Work function as a selection criterion within films with (10-10) faces

This section describes a search among 12 films with (10-10) faces for a work function of 3.2 eV, within a tolerance of 0.1 eV. Each candidate was calculated in turn with PBEsol as implemented in VASP.

From earlier calculations, the mean nearest-neighbour distance of each candidate is known. We list these values here.

| candidate | crystal structure | film | mean nearest-neighbour distance (Å) |
|---|---|---|---|
| TaCo2(10-10) | P6_3/mmc | 8.1 Å | 2.41 |
| LiAgF2(10-10) | R-3m | 3.4 Å | 1.91 |
| ZnAl2(10-10) | CdI2 type | 7.3 Å | 2.66 |
| CoCu(10-10) | P-3m1 | 6.5 Å | 2.41 |
| ZnNiSn2(10-10) | – | 7 Å, Sn at the surface | 2.52 |
| ZrAlNi(10-10) | P-62m | 17.7 Å | 2.54 |
| MnCoS2(10-10) | P-3m1 | 11.3 Å | 2.24 |
| YOs2(10-10) | P6_3/mmc | 13.6 Å | 2.68 |
| ZrHf(10-10) | R-3m | 5.4 Å | 2.94 |
| Mg4NiO5(10-10) | – | 14 Å, Ni at the surface | 1.92 |
| Zr3AsN2(10-10) | – | 8 Å, As at the surface | 2.34 |
| CaMg2(10-10) | – | 11 Å, Ca at the surface | 3.21 |

Among films with (10-10) faces, a larger mean nearest-neighbour distance mostly goes with a smaller work function, according to earlier results. This guides which candidate to try next.

1. We started with ZrHf(10-10), which gives 3.9 eV.
2. This is above the target, so we turned to CaMg2(10-10), whose mean nearest-neighbour distance of 3.21 Å is larger. Its result is 3.1 eV.

This crystal is the one we were looking for, and the search ends here.